# Reaching a target minimum direct gap in Si2GeSnO8 (Cmm2) by varying the biaxial strain in the (001) plane

The task is to find the biaxial strain in the (001) plane that brings the minimum direct gap of Si2GeSnO8 (Cmm2) to 2.71 eV, within 0.02 eV. Each run is an optB86b-vdW calculation in VASP. The crystal structures were relaxed beforehand with r2SCAN. Only the settings -3, -2, -1 and 0 % are open to us.

The first run, at 0 %, gives 2.60 eV. The first run used an extreme setting. Its value is too low. Only settings on one side remain. The next run uses -1 %. It gives 2.71 eV. The target was 2.71 eV. This result lies within the tolerance, so we stop after two runs.